What biaxial strain in the (001) plane puts the density of SrNb2PbO6 (P4/mmm) at 7.06 g/cm³? Within 0.02 g/cm³ is good enough. We try settings one by one with PBE in VASP. We can't pick any setting we like. We can run at 0, +1, +2 and +3 %, and only there.

At 0 %, the result is 7.09 g/cm³. That's our starting point. The last value was too high. We know stretching a crystal usually lowers its density. That tells us the side to search. +2 % is next, and it gives 6.90 g/cm³. The target is caught between 0 % and +2 %. We go to +1 %, between the two, and get 7.00 g/cm³. So the search ends without a match. The target is 7.06 g/cm³. It sits between 0 % and +1 %. There is no setting between those two. The best we have is 0 %, which gives 7.09 g/cm³. A linear estimate puts the target at about +0.3 %.